**Share of Ti replaced by Zr and the mean nearest-neighbour distance of TiSiGe (F222)**

We search for the share of Ti replaced by Zr that brings the mean nearest-neighbour distance of TiSiGe (F222) to 2.656 Å within 0.005 Å, using PET-OMat-S in UPET. The setup permits calculations at 0, 25, 50, 75 and 100 % and at no other settings.

The search begins at 75 %, which gives 2.670 Å. That is too high, and one run does not show which way to go, so the second run uses 100 %. It gives 2.705 Å.

The last step goes the wrong way, so the next run moves to the other side, 50 %. It gives 2.655 Å. That result meets the tolerance, and the search ends after three runs. Interpolating the results gives about 51.7 % for exactly 2.656 Å.